The aim is to find the pressure that gives InP (zinc blende) a mean nearest-neighbour distance of 2.482 Å, within 0.003 Å. This is worked out with a series of calculations using PBEsol in VASP. Runs are possible at 0, 1.5, 3 and 6 GPa, and at no other settings.

The search opens at 0 GPa, with a result of 2.546 Å. Physics gives a clear hint here, since pressure usually brings the atoms closer together. As the value so far is too high, the next step is 3 GPa, which yields 2.511 Å.

The last two runs, joined by a straight line, reach the target at roughly 5.5 GPa. So the next run is at 6 GPa, the nearest setting available, giving 2.482 Å. That is close enough, and the search ends.

The table below lists every run described above, in the order in which they were made.

```
pressure (GPa)  mean nearest-neighbour distance (Å)
0                                             2.546
3                                             2.511
6                                             2.482
```